Calculations at the PBEsol level with SIESTA 5.4.2 were used to find the biaxial strain in the (001) plane for which the Fermi velocity of Pt2Si (I4/mmm) equals 6.1 ×10⁵ m/s to within 0.3 ×10⁵ m/s. The search is limited to the values -3, -1.5, 0, +1.5 and +3 %, at which calculations can be performed.

A value of 10.8 ×10⁵ m/s resulted from the initial run at 0 %.

The value was too high. To establish the direction of the change, a further run was carried out at -1.5 %, which gave 11.3 ×10⁵ m/s.

The direction of the last step was incorrect, and the next run was therefore performed at +3 %. A value of 6.0 ×10⁵ m/s was found.

This is within the tolerance, and the search was therefore ended.

All runs described above are listed in the following table in the order in which they were performed.

| strain (%) | mean Fermi velocity (×10⁵ m/s) |
|---|---|
| 0 | 10.8 |
| -1.5 | 11.3 |
| 3 | 6.0 |